It was to be determined which of 9 sheets that contain scandium has an effective hole mass of 5.352 mₑ within 0.030 mₑ. Candidates were calculated one after the other using VASP at the PBE+D3(BJ) level.

The band gap of each candidate is known from earlier calculations and is listed below.

| candidate | form | band gap (eV) |
|---|---|---|
| LaScTe3 | single layer | 0.8 |
| Sc2Te3 | single layer | 0.4 |
| ScBiSb2Te6 | single layer | 0.9 |
| ScSb3Te4Se2 | single layer | 0.8 |
| ScCl3 | 4 layers | 3.7 |
| ScNbBr2N2 | single layer | 0.9 |
| ScBi2SbTe6 | single layer | 1.1 |
| Sc2BiSbTe2Se4 | single layer | 1.3 |
| ScBiTe2S | single layer | 0.9 |

Since, for sheets that contain scandium, a larger band gap has mostly been accompanied by a larger effective hole mass in earlier results, candidates are chosen with this in view.

A first calculation for Sc2BiSbTe2Se4 gave 0.409 mₑ.

A result below the target was obtained, so ScCl3 was selected, having a larger band gap of 3.7 eV. The calculation gave 5.357 mₑ.

The target of 5.352 mₑ is thus met within the tolerance, and the search is concluded after two runs.